Finding a target effective hole mass among crystals of space group Amm2

We look for a crystal with an effective hole mass of 0.527 mₑ within 0.090 mₑ among 9 crystals of space group Amm2. Each candidate gets its own PBEsol calculation in VASP.

Earlier calculations supply the minimum direct gap for all candidates. We list them in the table below.

```
candidate   minimum direct gap (eV)
TaPb2AsO6                      1.39
Mg2CrWO8                       2.59
Si5Ge3                         0.50
Ga8As5P3                       0.88
K5PS4Cl2                       2.79
Ca8Bi3AsO2                     1.14
Sc5GaN6                        1.51
ZrGePb2O6                      2.39
VPb2BiO6                       1.25
```

For crystals of space group Amm2, earlier results link a larger minimum direct gap mostly to a larger effective hole mass. We pick candidates with this in mind.

A first calculation for Ca8Bi3AsO2 yields 0.211 mₑ.

The result falls short of the target. Next comes TaPb2AsO6, whose minimum direct gap is larger at 1.39 eV, and it yields 0.345 mₑ.

Fitting a straight line to the last two results places the target at a minimum direct gap of about 1.73 eV. Sc5GaN6, at 1.51 eV, is the closest of those left, and its result is 0.363 mₑ.

Too low, so we turn to a larger minimum direct gap and pick ZrGePb2O6 (2.39 eV). The result is 0.523 mₑ.

This meets the target 0.527 mₑ, so this crystal is the one we look for. The search ends after four runs.